Search over strain along [111] under uniaxial stress for a chosen minimum direct gap in Be2C (antifluorite)

The aim is to find the strain along [111] under uniaxial stress at which the minimum direct gap of Be2C (antifluorite) reaches 3.943 eV, to within 0.010 eV. The minimum direct gap is calculated with PBE in FLEUR MaX-R8.1. All crystal structures were relaxed beforehand with r2SCAN. Calculations are available only at the following settings: -2.25, -1.5, -0.75 and 0 %.

A first calculation at 0 % gives 4.142 eV.

The first run was made at a setting at one end of the range, and its value was too high, so only settings on one side remain. The next run therefore uses -0.75 %, which gives 4.077 eV.

A straight line through the last two runs reaches the target at about -2.30 %. The nearest available setting is -2.25 %, which gives 3.942 eV.

This is within the tolerance, and the search ends after three runs.